Suppose we need WMoSi3Ge (Amm2) with a volume per atom of 13.671 Å³, within 0.010 Å³. Which strain along [001] under uniaxial stress achieves this? Calculations with PET-OMAD-S in UPET 0.3.1 will tell. Calculations are available only at the following settings: -2.25, -1.5, -0.75 and 0 %.

We begin at 0 % and obtain 13.698 Å³.

The value so far is too high. Because stretching a crystal usually gives it more volume, the next setting should lie on the side this indicates, so we try −1.5 %. It gives 13.578 Å³.

Since the target falls between the values at −1.5 % and 0 %, the next run is at −0.75 %, between the two. The result is 13.640 Å³.

Since −0.75 % and 0 % are neighbours and their results straddle 13.671 Å³ without either falling within the tolerance, no available setting fits. The best we can do is 0 %, at 13.698 Å³. Drawing a straight line between the two results, the target is reached at about −0.35 %.